Matching a wanted ionisation energy within a set of sheets that contain tellurium

This search looks among 15 sheets that contain tellurium for one with an ionisation energy of 5.44 eV, within 0.03 eV. Candidates are calculated one by one with r2SCAN+rVV10 in VASP. The crystal structures were relaxed beforehand with another method, r2SCAN+D3(BJ).

For each candidate, earlier calculations provide the band gap. These values are given in the table.

<table>
<tr><th>candidate</th><th>form</th><th>band gap (eV)</th></tr>
<tr><td>CrGeTe3</td><td>2 layers</td><td>0.611</td></tr>
<tr><td>BiSb3Te2Se4</td><td>single layer</td><td>1.116</td></tr>
<tr><td>Bi2Te3</td><td>3 layers</td><td>0.792</td></tr>
<tr><td>ThTe2I2</td><td>2 layers</td><td>1.373</td></tr>
<tr><td>HgPbTe2</td><td>single layer</td><td>0.729</td></tr>
<tr><td>Bi2Sb2Te5Se</td><td>3 layers</td><td>0.485</td></tr>
<tr><td>Sb6Te7Se2</td><td>2 layers</td><td>0.605</td></tr>
<tr><td>ThTe3</td><td>2 layers</td><td>0.835</td></tr>
<tr><td>CdMoTeO6</td><td>2 layers</td><td>3.414</td></tr>
<tr><td>CrSiTe3</td><td>2 layers</td><td>0.658</td></tr>
<tr><td>BiSb5Te9</td><td>2 layers</td><td>0.633</td></tr>
<tr><td>Bi2Te2S</td><td>parallel, Te over S</td><td>0.882</td></tr>
<tr><td>In2TeSe</td><td>2 layers</td><td>1.316</td></tr>
<tr><td>Hf2TeSe2S</td><td>2 layers</td><td>0.338</td></tr>
<tr><td>HfTeSe</td><td>single layer</td><td>0.224</td></tr>
</table>

We choose candidates using a trend in earlier results for sheets that contain tellurium. In these, the ionisation energy is mostly higher when the band gap is larger. The first candidate is Sb6Te7Se2. Its ionisation energy comes out at 5.01 eV. Since the value is too low, we move to a larger band gap. The candidate is BiSb3Te2Se4 (1.116 eV), which gives 5.77 eV. By a linear estimate, the target needs a band gap of about 0.894 eV. Among the remaining crystals, Bi2Te2S is closest at 0.882 eV. Its result is 5.44 eV. The value fits the target within the tolerance. The search ends after three runs.